**Adjusting pressure to reach a chosen mean nearest-neighbour distance in Hf2SnPbO6 (P4/mmm)**

Aim of this series: the pressure giving Hf2SnPbO6 (P4/mmm) a mean nearest-neighbour distance of 2.1971 Å within 0.0020 Å, found from runs with PBE in CP2K 2026.2. We could run the calculations at 0, 3, 6 and 9 GPa, and at no other settings.

A first calculation at 3 GPa gave 2.2201 Å.

Since the value was too high and pressure usually brings the atoms closer together, the setting was moved to 9 GPa. That run gave 2.1975 Å.

The result lay within the tolerance, so the search stopped there.